Which of 9 crystals of space group Cm has a longitudinal speed of sound of 5.222 km/s, within 0.060 km/s? The longitudinal speed of sound is computed one candidate at a time with SevenNet-l3i5+D3(BJ) in SevenNet. The volume per atom of every candidate is already known from previous calculations:

| candidate | volume per atom (Å³) |
|---|---|
| Mg4TeSe3 | 27.464 |
| In2Cd3SnO8 | 14.562 |
| Al3Ga5As4P4 | 21.312 |
| Al3InO6 | 10.665 |
| Mg5Zn3TeSeS6 | 22.754 |
| AlInO3 | 11.194 |
| HfTi2Pb3O9 | 13.236 |
| InCdAgSe3 | 28.135 |
| AlGa2As3N6 | 13.291 |

Going by past results for crystals of space group Cm, those with a larger volume per atom mostly show a lower longitudinal speed of sound, and the candidate is chosen accordingly.

First up: Mg4TeSe3, giving 4.326 km/s.

As the value fell short of the target, Mg5Zn3TeSeS6, whose volume per atom is smaller at 22.754 Å³, was calculated next and gave 5.000 km/s.

A linear estimate from the last two points gives a volume per atom of about 21.203 Å³. Al3Ga5As4P4 (21.312 Å³) is nearest and gives 5.427 km/s.

The search stops here with no candidate found. Both the data so far and the guiding rule point to a volume per atom between 21.312 Å³ and 22.754 Å³. No untried crystal has one in that range. The closest after three runs was the value for Al3Ga5As4P4, 5.427 km/s.